**The biaxial strain in the (001) plane at which ScInN2 (C2/m) reaches a target mean nearest-neighbour distance**

At which biaxial strain in the (001) plane does the mean nearest-neighbour distance of ScInN2 (C2/m) come to 2.226 Å, within 0.002 Å? Calculations with PBEsol in the unnamed plane-wave code are used to answer this. Calculations are available only at the following settings: -2.25, -1.5, -0.75 and 0 %.

The first run, at 0 %, gives 2.252 Å. It is known that stretching a crystal usually moves its atoms apart. With the current value too high, the next run therefore uses -0.75 % and returns 2.241 Å. A linear estimate based on the last two runs gives about -1.77 %. Taking the nearest available setting, -1.5 %, the result is 2.227 Å. The result agrees with the target of 2.226 Å within the tolerance, so the search stops here.